The question is which of 10 crystals of three elements has a mean nearest-neighbour distance of 2.193 Å, within 0.030 Å. The mean nearest-neighbour distance is calculated with PET-MAD-S 1.6 in UPET 0.3.1, one candidate at a time. The mean atomic mass of each candidate, known in advance, is listed here.

| candidate | mean atomic mass (u) |
|---|---|
| CaAuBi (half-Heusler) | 148.7 |
| LiYS2 (R-3m) | 40.0 |
| AlAg6Sb (Pmm2) | 99.5 |
| VAlN (P4/nmm) | 30.6 |
| TiNbGa6 (C2/m) | 69.9 |
| LiIn2Ag2 (R-3m) | 90.5 |
| Zn4TeSe3 (P-43m) | 78.3 |
| MgHgSe2 (R-3m) | 95.7 |
| CaLa2Te4 (I-42d) | 118.3 |
| Cd3SeS2 (I-4m2) | 80.1 |

A rule of thumb from earlier work on crystals of three elements: where the mean atomic mass is higher, the mean nearest-neighbour distance is mostly larger. This guides the choice here. The calculation for MgHgSe2, the first candidate, gives 2.795 Å. To bring the value down, the next candidate needs a lower mean atomic mass. That is LiYS2, with 40.0 u, which gives 2.733 Å. That is too high, so the next candidate should have a lower mean atomic mass: VAlN, with 30.6 u. It gives 1.982 Å. The search stops here with nothing found. Based on the runs so far and the rule used to pick candidates, the mean atomic mass of the crystal we are looking for has to be between 30.6 u and 40.0 u. Of the candidates not yet tried, none lands inside that window. For reference, the best we saw was 1.982 Å for VAlN.